## Finding a crystal with a target band gap among crystals of four elements

The task is to find a band gap of 1.455 eV, within 0.100 eV, among 15 crystals of four elements. Candidates are calculated one at a time using HSE06 in PySCF. All crystals entered the calculations in structures previously relaxed with PBEsol. The mean atomic masses of the candidates, known in advance, are:

| candidate | structure | mean atomic mass (u) |
|---|---|---|
| In4Sb2AsP | P3m1 | 101.1 |
| Al4Sb2AsP | P3m1 | 57.2 |
| TaCu3Se2S2 | Cmm2 | 74.2 |
| CdHgSeS | R3m | 106.0 |
| ScAlGaN3 | P3m1 | 30.6 |
| SnPbTeSe | R3m | 133.1 |
| AlB3Sb3As | R3m | 62.5 |
| KSr2AsI2 | P-6m2 | 90.5 |
| GaInAsP | P3m1 | 72.6 |
| BaInAuAs2 | P3m1 | 119.8 |
| Al2In2Sb3As | Amm2 | 90.5 |
| Zn4TeSe2S | Pmm2 | 72.4 |
| AlInSbAs | P3m1 | 84.6 |
| AlGaInSb3 | P3m1 | 96.1 |
| CdHgSeS | P3m1 | 106.0 |

Among crystals of four elements, a higher mean atomic mass has mostly gone with a smaller band gap in earlier results, and the search uses this as a guide.

1. The first result, for TaCu3Se2S2, is 2.671 eV.
2. This is too high, so the next candidate has a higher mean atomic mass: CdHgSeS (R3m), with 106.0 u. It gives 0.457 eV.
3. Since the value is below the target, we turn to KSr2AsI2, with a lower mean atomic mass of 90.5 u. It returns 1.493 eV.

This crystal falls within the tolerance and is therefore the match. The search took three runs.